Finding the pressure that gives GeBi2Te2S2 (Imm2) a target volume per atom

Using PET-MAD-S 1.6 in UPET, we seek the pressure for which the volume per atom of GeBi2Te2S2 (Imm2) comes to 27.85 Å³, allowing a tolerance of 0.20 Å³. Because the runs could be performed only at 0, 2, 4 and 6 GPa, the search for the wanted value is restricted to these settings.

The search opens with a run at 2 GPa, which gives 28.90 Å³.
The value so far was too high. Because pressure lowers the volume per atom, the next run used 4 GPa, which gave 27.73 Å³.
The value is therefore acceptable, and the search concludes after two runs in total.
Interpolated between the calculated settings, the point giving exactly 27.85 Å³ lies at about 3.79 GPa.